**Setting the Fermi velocity of Ti (hcp) by variation of strain along [11-20] under uniaxial stress**

The question is at which strain along [11-20] under uniaxial stress the Fermi velocity of Ti (hcp) reaches 2.66 ×10⁵ m/s, within 0.01 ×10⁵ m/s. Calculations with PBE in FLEUR MaX-R8.1 are used to answer it. The crystal structures were relaxed beforehand with PBEsol. The accessible settings are limited to 0, +1.5, +3 and +4.5 %, and the answer is therefore confined to these values.

At 0 %, the result was 2.80 ×10⁵ m/s.

Because the first run was made at the extreme setting and its result was too high, the search can proceed in one direction only. The run at +3 % followed and gave 2.72 ×10⁵ m/s.

According to a linear estimate based on the last two runs, the target lies at about +5.3 %. The nearest possible setting is +4.5 %, and it gave 2.66 ×10⁵ m/s.

The result agrees with the target of 2.66 ×10⁵ m/s within the tolerance, so no further runs are needed. The search took three runs.